Sought is the biaxial strain in the (010) plane at which W6Mo (Fmmm) has a strain normal to the plane of −0.7 % (within 0.2 %). Calculations with PBE in SIESTA are used for this. Only the settings -2, -1, +1 and +2 % can be used for the runs.

The search is started at +2 %, where −1.7 % results.

Because a crystal that is stretched in a plane usually gets thinner across it, a value that is too low indicates on which side the next setting should lie. The setting +1 % was taken and yielded −0.8 %. This result is accepted, as it falls within the tolerance of the target. The search required two runs.